### Searching crystals of space group Imm2 for a target longitudinal speed of sound

For 11 crystals of space group Imm2, the question is which one has a longitudinal speed of sound of 5.6 km/s, give or take 0.2 km/s. The longitudinal speed of sound of each candidate is calculated in turn with PET-OMAD-S in UPET. The mean atomic mass is already known for every candidate and is listed below.

```
candidate    mean atomic mass (u)
Hg3SeS2                       124
Ga3In2As3N2                    69
Si7C3                          23
Al2GaSb2N                      64
Ti2VMoN2                       45
B3SbAsP                        43
TiNbMo2                        83
SiGe5Pb4                      122
LiIn2BiSeS                     93
W4SiGe7                       106
Si3Sn7                         92
```

The choice of candidates follows a pattern seen in earlier results for crystals of space group Imm2: a higher mean atomic mass mostly comes with a lower longitudinal speed of sound.

The first candidate is Hg3SeS2, and its longitudinal speed of sound comes out as 3.1 km/s.

With the result too low, TiNbMo2 follows, having a lower mean atomic mass of 83 u. It gives 5.5 km/s.

That makes it the crystal sought, and the search stops after two runs.